In this example we had 13 crystals of space group P4/mmm and wanted to find one with a mean nearest-neighbour distance of 2.82 Å, within 0.03 Å. We calculated the mean nearest-neighbour distance with PET-OMat-S in UPET, one candidate at a time.

The table below lists the mean atomic mass of each candidate, which was already known before the search.

| candidate | mean atomic mass (u) |
|---|---|
| NaLiH2 | 8 |
| Pt6PbSb | 187 |
| KYCr2O6 | 33 |
| Zr3Pd5 | 101 |
| Lu6AlGaC2 | 117 |
| CaPbBi2 | 166 |
| ScAlAs2 | 55 |
| FeRu | 78 |
| CoNi2Cu4Pt | 78 |
| AgIr | 150 |
| Y3InN4 | 55 |
| HfSiN2 | 59 |
| NiAg | 83 |

We used a trend seen in earlier results for crystals of space group P4/mmm: those with a higher mean atomic mass mostly had a larger mean nearest-neighbour distance. This guided which candidate we picked. Our first calculation was for NiAg, which gave 2.70 Å. The last value was too low, so we looked for a higher mean atomic mass. With 101 u, Zr3Pd5 fit, and it gave 2.81 Å. Since this matched the target of 2.82 Å closely enough, we had found the crystal we wanted.